## Which biaxial strain in its plane gives AlCl3 (single layer) the wanted maximum zone-centre phonon frequency without LO shift

Aim: find the biaxial strain in its plane at which AlCl3 (single layer) has a maximum zone-centre phonon frequency without LO shift of 487 cm⁻¹, within 1 cm⁻¹. Calculations with PBEsol in VASP. Settings that can be run are limited to -2, -1, 0, +1 and +2 %.

Starting at +1 %, the result is 483 cm⁻¹. Below target. To find the direction, a second run at -1 %: 496 cm⁻¹.

A straight line through the last two runs reaches the target at about +0.4 %. Nearest available setting 0 %: 490 cm⁻¹. Search ended without a match. The results for 0 % and +1 %, which are neighbouring settings, lie on either side of 487 cm⁻¹, both outside tolerance. 0 % is closest at 490 cm⁻¹. Interpolated setting for the target: about +0.4 %.

For reference, the full sequence of runs is tabulated below.

| strain (%) | max. phonon at Γ, no LO shift (cm⁻¹) |
|---|---|
| 1 | 483 |
| -1 | 496 |
| 0 | 490 |